Matching a target band gap within crystals of space group P-3m1

Question: which of 8 crystals of space group P-3m1 reaches a band gap of 1.238 eV, within 0.050 eV? I compute candidates one by one using MS1 in VASP.

Known formation energies from earlier calculations, one per candidate:

| candidate | formation energy (eV/atom) |
|---|---|
| SrAg2Te2 | -0.7821 |
| SrAg2S2 | -0.9101 |
| ZrNbC2 | -0.7147 |
| Y2O3 | -3.7047 |
| Bi2O3 | -1.0651 |
| Mg2TaO3 | -2.3243 |
| ZrTaC2 | -0.7135 |
| SrAg2Se2 | -0.8950 |

Within crystals of space group P-3m1, earlier results link a higher formation energy to a smaller band gap in most cases. I let this steer the search.

I start with Y2O3, which gives 4.681 eV. Too high. I pick Bi2O3, with a higher formation energy of -1.0651 eV/atom, and get 1.196 eV. This crystal fits the requirement. Search complete.